**Screening crystals of three elements for a target bulk modulus**

The question was which of 14 crystals of three elements had a bulk modulus of 309 GPa, within 9 GPa. The bulk modulus was calculated for one candidate at a time with SevenNet-l3i5 in SevenNet 0.13.0.

Values of volume per atom from earlier calculations were available for all candidates and are given below.

| candidate | structure | volume per atom (Å³) |
|---|---|---|
| TaGa6W | C2/m | 15.515 |
| PdPtTe4 | C2/m | 25.744 |
| MnSbO3 | P6_3/mmc | 13.501 |
| FeNi4Pt2 | R-3m | 12.716 |
| Mo3AsP2 | R32 | 15.235 |
| CrFeNi2 | Pmmm | 11.059 |
| Cu4AgPt | Pm | 13.527 |
| FeNiPt2 | P-6m2 | 13.570 |
| MnFePt6 | Fm-3m | 15.076 |
| Co3PdPt2 | P4/mmm | 13.544 |
| MnW3B8 | Pm | 9.022 |
| Ti3TaO8 | Immm | 11.102 |
| ScTaO4 | Cmmm | 12.203 |
| HfGeSe4 | I4_1/a | 23.614 |

In earlier results for crystals of three elements, those with a larger volume per atom tended to have a lower bulk modulus. Candidates were chosen with this in mind.

1. For the first candidate, Co3PdPt2, the result was 178 GPa.
2. The value lay below the target, so MnW3B8, with a smaller volume per atom (9.022 Å³), followed. It gave 311 GPa.

This was the crystal sought, and the search ended after two runs.